# Selecting from crystals that contain tellurium by density

The aim was to find, among 13 crystals that contain tellurium, a crystal with a density of 5.729 g/cm³ within 0.100 g/cm³. Calculations used PET-MAD-S 1.6 in UPET 0.3.1, one candidate after another. The table lists the mean atomic mass of each candidate, which was already known.

```
candidate       structure  mean atomic mass (u)
SnPbTeSe              R3m                133.12
Sc2GeSnTe5             Cm                102.14
Pb5TeSe2S2           I4mm                138.57
K2Te         antifluorite                 68.60
Zn3PbTe2Se2           R3m                102.06
Li2HgPbTe4          I-42m                116.51
CsAlTeSe             Fmmm                 91.62
Zn3Te2S            I4/mmm                 80.57
CaSn3Te4            Pm-3m                113.33
La2ZnP2Te           P-6m2                 88.79
Hg5Te4Se              I-4                159.23
LaMg2Te3F           P-6m2                 84.19
HgCdTe2              R-3m                142.05
```

Earlier results for crystals that contain tellurium show that those with a higher mean atomic mass mostly have a higher density. We used this to guide the choice.

CsAlTeSe was calculated first. It gives 4.402 g/cm³. To raise the result, we chose CaSn3Te4, whose mean atomic mass is higher (113.33 u). This gives 5.800 g/cm³. It is therefore the crystal we were looking for. The search took two runs.